## Finding a crystal with a set Fermi velocity among crystals that contain silicon

This part of the report searches 10 crystals that contain silicon for one with a Fermi velocity of 2.924 ×10⁵ m/s, within 0.200 ×10⁵ m/s, and the Fermi velocity of each candidate is calculated in turn with LDA in CP2K. Before these calculations, the structures of the crystals had been relaxed with a different method, PBE.

The following table gives the mean atomic mass of each candidate, which was known before the search.

| candidate | structure | mean atomic mass (u) |
|---|---|---|
| CdSiAs2 | R3m | 72.6 |
| La2CdSi | Amm2 | 104.6 |
| VGaSiC | P3m1 | 40.2 |
| MnAlNiSi | F-43m | 42.2 |
| Cr2SiP | P-6m2 | 40.8 |
| VCo2Si | Heusler | 49.2 |
| NiSi2 | fluorite | 38.3 |
| Ca2AgSi | Amm2 | 54.0 |
| CaSi2 | CdI2 type | 32.1 |
| SiC | rock salt | 20.0 |

Among crystals that contain silicon, previous results suggest that when the mean atomic mass is higher, the Fermi velocity is mostly lower, so this relation was used to select candidates. The first candidate is VCo2Si, whose Fermi velocity comes out as 1.883 ×10⁵ m/s. This is too low, so the next candidate should have a lower mean atomic mass: NiSi2, with a mean atomic mass of 38.3 u, which gives 7.001 ×10⁵ m/s. Drawing a straight line through the last two results, the target would be reached at a mean atomic mass of about 47.0 u, so the nearest remaining candidate, MnAlNiSi (42.2 u), was calculated next and gives 2.535 ×10⁵ m/s. The value is below the target, so the search moves to a candidate with a lower mean atomic mass. This is VGaSiC, whose mean atomic mass is 40.2 u, and it gives 2.616 ×10⁵ m/s. This brings the search to an end without a result. The computed values and the rule behind the search point to a mean atomic mass from 38.3 u to 40.2 u for the crystal we want, and the list of untried candidates contains nothing in that window. The closest we came was VGaSiC, at 2.616 ×10⁵ m/s.